The goal is a mean nearest-neighbour distance of 2.6210 Å for AlGaCu2Te4 (I-4), within 0.0005 Å, by adjusting the strain along [100] under uniaxial stress. The runs below were done with PBE in VASP 6.6.1. Runs can be set up at -1.2, 0, +1.2 and +2.4 %, but not at any setting other than these.

A first run at 0 % comes out at 2.6178 Å. The value so far is too low. Since stretching a crystal usually moves its atoms apart, the next setting to try is +1.2 %, which gives 2.6211 Å. That counts as a match for the target, and the search is finished after two runs.